Screening crystals of four elements by effective electron mass

Which of these 14 crystals of four elements has an effective electron mass of 0.33 mₑ, give or take 0.02 mₑ? We work through them one by one with r2SCAN runs in GPAW 26.7.0. For a start, here is the band gap of each candidate from earlier calculations.

```
candidate    structure  band gap (eV)
Cd6TeSe4S           Cm            0.8
CsGeBr2Cl           Cm            1.6
BaSrZr2O6         Cmcm            4.0
AlIn4As4P           Cm            0.6
AlGaAg2Te4         I-4            1.2
LaLu5Al2O12         Cm            4.6
BaSrZr2O6         Pmma            3.9
LiAgGeS3          P2_1            2.0
BaAl2B2O7          R32            5.3
Mg3Zn3In4N8         C2            0.3
Al5InAs5P           Pm            1.5
Ca6P3Br2Cl        P31m            2.3
ZnCu2GeSe4         I-4            0.3
Al2SnPbO6           R3            1.7
```

The choice is guided by earlier results for crystals of four elements, where a larger band gap mostly came with a larger effective electron mass. Starting with AlIn4As4P: 0.05 mₑ. That falls short. Trying a larger band gap with Ca6P3Br2Cl (2.3 eV) gives 0.79 mₑ. A straight line through the last two results puts the target at a band gap of about 1.2 eV. Of those left, AlGaAg2Te4 (1.2 eV) is closest, and it gives 0.12 mₑ. The linear estimate points to a band gap of about 1.5 eV. Closest among the rest is Al5InAs5P, with 1.5 eV. Result: 0.32 mₑ. This one fits 0.33 mₑ within the tolerance, so the search ends here after four runs.